The aim is to find the biaxial strain in the (001) plane at which GaN (zinc blende) has a band gap of 2.077 eV to within 0.010 eV. Each run is an LDA calculation in SIESTA 5.4.2. Calculations are available only at -2.4, -1.2, 0, +1.2 and +2.4 %.

The search begins at 0 %, with a result of 2.017 eV. The value is too low, but a single point gives no direction. At +1.2 % the result is 1.866 eV. The change was in the wrong direction. A run at −2.4 %, on the opposite side, yields 2.083 eV. The tolerance is met, and the search concludes. Between the runs, interpolation gives about −2.18 % for exactly 2.077 eV.